Out of 11 crystals that contain silver, we want the one with an effective electron mass of 0.648 mₑ, give or take 0.020 mₑ. Each candidate gets its own MS2 run in GPAW 26.7.0. Here is what earlier calculations give for the minimum direct gap of each candidate.

| candidate | minimum direct gap (eV) |
|---|---|
| Ag3BrCl2 (P-6m2) | 1.0 |
| AlGaAg2S4 (I-4) | 1.8 |
| LaAgO2 (R-3m) | 3.0 |
| AlGaAg2Se4 (I-4) | 1.1 |
| Ag2SiF6 (Fm-3m) | 2.8 |
| InAgO2 (R-3m) | 1.2 |
| ScAgO2 (R-3m) | 2.8 |
| CuAgCl2 (R3m) | 0.4 |
| CuAgCl2 (P-4m2) | 0.4 |
| LuAgO2 (R-3m) | 3.0 |
| AlGaAg2Te4 (I-4) | 1.0 |

Earlier results on crystals that contain silver tell us something. Minimum direct gaps and effective electron masses mostly rise together there. A larger minimum direct gap points to a larger effective electron mass. That guides the search. Start with InAgO2. It comes out at 0.307 mₑ. Too low. So next we want a larger minimum direct gap. That's LaAgO2, at 3.0 eV. It gives 0.642 mₑ. That matches 0.648 mₑ. This is the one. It took two runs.